Which of 13 crystals of space group C2/c that contain oxygen has a minimum direct gap of 7.35 eV, within 0.20 eV? Candidates were calculated one at a time with PBE0@PBE in GPAW 26.7.0. Before these calculations, the structures had been relaxed with PBEsol.

The candidates, with their mean atomic mass as already known:

| candidate | mean atomic mass (u) |
|---|---|
| Al2Ge2O7 | 28.3 |
| Ba2ZnO3 | 64.7 |
| Ba2CdO3 | 72.5 |
| Al2O3 | 20.4 |
| Ba2HgO3 | 87.2 |
| Li2CO3 | 12.3 |
| SnO2 | 50.2 |
| In2O3 | 55.5 |
| MgGeO3 | 29.0 |
| NaMgBO3 | 17.7 |
| LuTaO4 | 70.0 |
| YTaO4 | 55.6 |
| LiMgBO3 | 15.0 |

Previous results for crystals of space group C2/c that contain oxygen indicated that the minimum direct gap mostly fell as the mean atomic mass rose, those with a higher mean atomic mass having a smaller minimum direct gap. The search followed this.

First, NaMgBO3 was calculated: 6.38 eV.

This was too low, so a crystal with a lower mean atomic mass came next: Li2CO3, whose mean atomic mass was 12.3 u. It gave 8.14 eV.

Drawing a straight line through the last two results gave a mean atomic mass of about 14.7 u. LiMgBO3, at 15.0 u, was closest among those left and gave 7.31 eV.

The crystal sought had been found, after three runs.